## A target band gap among crystals of space group P-3m1

This search goes through 13 crystals of space group P-3m1 for a band gap of 2.37 eV, within 0.30 eV. AM05 calculations in Quantum ESPRESSO treat one candidate at a time. All geometries come from an earlier relaxation with PBEsol. For every candidate the mean atomic mass is known in advance:

| candidate | mean atomic mass (u) |
|---|---|
| ZrTaWC3 | 82.01 |
| ScInCu2O4 | 43.86 |
| K2PdC2 | 41.73 |
| Mg3Sb2 | 63.29 |
| SrCa2F6 | 31.31 |
| Y2SeO2 | 57.76 |
| YF3 | 36.48 |
| Mg3P2 | 26.97 |
| Cs3Bi2Br9 | 109.70 |
| Li2CuBr3 | 52.86 |
| Mg3As2 | 44.55 |
| HfCrSb2 | 118.50 |
| ZrTi | 69.55 |

In earlier results for crystals of space group P-3m1, mean atomic mass and band gap mostly move in opposite directions. A candidate with a higher mean atomic mass is therefore expected to have a smaller band gap.

For SrCa2F6, the first candidate, the band gap comes out as 7.20 eV. The result exceeds the target, so a crystal with a higher mean atomic mass follows. ZrTi, with 69.55 u, gives 0.00 eV. A linear estimate from the last two results gives a mean atomic mass of about 56.96 u. The closest remaining candidate is Y2SeO2, with 57.76 u. It gives 2.10 eV. This is the crystal that was looked for, so the search ends.